Which of 11 crystals of two elements has a mean nearest-neighbour distance of 2.8540 Å, within 0.0200 Å? To answer this, the mean nearest-neighbour distance of one candidate after another is calculated with EAM in LAMMPS.

The mean atomic mass is already known for each candidate and is listed in the following table.

\begin{tabular}{lrr}
\hline
candidate & structure & mean atomic mass (u) \\
\hline
ZrTi & P4/mmm & 69.5 \\
WMo & R-3m & 139.9 \\
Fe3Cu5 & Pmm2 & 60.7 \\
Fe4Co & I4/mmm & 56.5 \\
Au2Pb & cubic Laves & 200.4 \\
Fe7Ni & P4/mmm & 56.2 \\
NiCu & Cmmm & 61.1 \\
AgAu4 & C2/m & 179.2 \\
TaAl3 & I4/mmm & 65.5 \\
NiCu7 & C2/m & 62.9 \\
Ta3Au & Pm-3n & 185.0 \\
\hline
\end{tabular}

Earlier results for crystals of two elements show that those with a higher mean atomic mass mostly have a larger mean nearest-neighbour distance. This trend guides the choice of the next candidate.

1. The first calculation, for NiCu, yields a mean nearest-neighbour distance of 2.5033 Å.
2. To raise the value toward the target, we move to a higher mean atomic mass with AgAu4, whose mean atomic mass is 179.2 u. Its result is 2.8505 Å.

This is the crystal the search was looking for, so no further candidates need to be checked.